# Selecting a crystal by ionisation energy from sheets that contain iodine

Which of 8 sheets that contain iodine has an ionisation energy of 10.04 eV, within 0.10 eV? The ionisation energy is calculated with PBE0@PBE in GPAW, one candidate at a time. Before these calculations, the structures had been relaxed with PBE+D3(BJ). Each candidate's band gap, as found in earlier calculations, appears in the table below.

```
candidate          form  band gap (eV)
PbI2           3 layers           3.70
NaGeI3         2 layers           4.12
IO3        single layer           4.14
TeI        single layer           2.21
MgPb3I8        2 layers           3.90
BiSbI6     single layer           3.61
LiIO4          2 layers           4.77
MgCdI4         4 layers           3.92
```

Earlier results for sheets that contain iodine show that those with a larger band gap mostly have a higher ionisation energy. This guides the choice among the candidates.

The calculation for MgPb3I8 comes first and yields 6.92 eV. The value is too low. With a larger band gap of 4.77 eV, LiIO4 is next and gives 10.05 eV. This crystal meets the target of 10.04 eV within the tolerance and is the one that was looked for.